The search covers 13 crystals of space group Cm for a band gap of 2.1 eV, within 0.1 eV. Each candidate is run separately with r2SCAN+rVV10 in VASP 6.6.1. The geometries used here were relaxed with PBEsol beforehand. The table gives the known mean atomic mass for every candidate.

| candidate | mean atomic mass (u) |
|---|---|
| Ti3Si3C5 | 26.17 |
| Si3Ge4Sn3 | 73.09 |
| In5BiSb4 | 127.01 |
| BaSrTi2O6 | 41.67 |
| Ga5BiSb4 | 104.46 |
| Tl5BiSb4 | 171.79 |
| AlIn4As5 | 86.09 |
| Al2Ga3N5 | 33.32 |
| Mg2HfGeO6 | 39.57 |
| CsAuBr2Cl | 105.03 |
| Al4SbAs3 | 56.81 |
| Al4BSb2As3 | 58.70 |
| YGaInN3 | 52.58 |

For crystals of space group Cm, earlier results suggest that the band gap is mostly smaller where the mean atomic mass is higher, so the choice follows the mean atomic mass. First up is AlIn4As5, at 0.4 eV. To go up, the next choice is Al2Ga3N5, whose mean atomic mass of 33.32 u is lower. It gives 3.0 eV. A straight line through the two latest results reaches the target at a mean atomic mass of about 51.59 u. Next is YGaInN3, the closest left at 52.58 u, giving 2.1 eV. This crystal fits the target, so the search stops here.